# Al2SbP (P-4m2): adjusting strain along [100] under uniaxial stress to reach a required transverse strain

Problem: determine the strain along [100] under uniaxial stress that gives Al2SbP (P-4m2) a transverse strain of 0.561 % ± 0.060 %. Method: PBE, as run in VASP 6.6.1. The admissible settings are -2.4, -1.2, +1.2 and +2.4 %, and no values between them are computed.

The first run, at -1.2 %, gives 0.283 %. The current value is too low, and a crystal that is stretched in one direction usually shrinks across it. Accordingly, -2.4 % is chosen next. It gives 0.570 %. The target is reached within the tolerance after two runs, and the search ends here. Linear interpolation between the runs places the exact value 0.561 % at roughly -2.36 %.